The question considered here is which strain along [0001] under uniaxial stress gives Ge3N4 (P6_3/m) a transverse strain of 0.16 %, to within 0.03 %. It is answered with PBE calculations carried out in the unnamed plane-wave code. The set of settings at which calculations were possible is limited to -1.6, -0.8, +0.8 and +1.6 %.

The first calculation, at +1.6 %, gives −0.32 %. The search has so far produced a value that is too low. As a crystal that is stretched in one direction usually shrinks across it, the next run is made at −0.8 %, which returns 0.16 %. Since this agrees with the target of 0.16 % to within the tolerance, the search concludes after two runs.